# Basal-plane lattice thermal conductivity at 300 K of MgBe2N2 (P-3m1) as a function of strain along [0001] under uniaxial stress

For MgBe2N2 (P-3m1), the strain along [0001] under uniaxial stress is sought that gives a basal-plane lattice thermal conductivity at 300 K of 44.1 W/(m K) to within 0.3 W/(m K). Each setting is evaluated with PBEsol in VASP. Runs can be carried out at -1, -0.5, 0, +0.5 and +1 %, and at no other settings.

At 0 %, the initial calculation yields 46.9 W/(m K). The value is too high. Since one run alone does not indicate the direction, a second calculation follows at -0.5 %, yielding 48.2 W/(m K). A straight line through the last two runs reaches the target at about +1.08 %. The nearest available setting is +1 %, which gives 44.1 W/(m K). That value is acceptable, and the search is complete.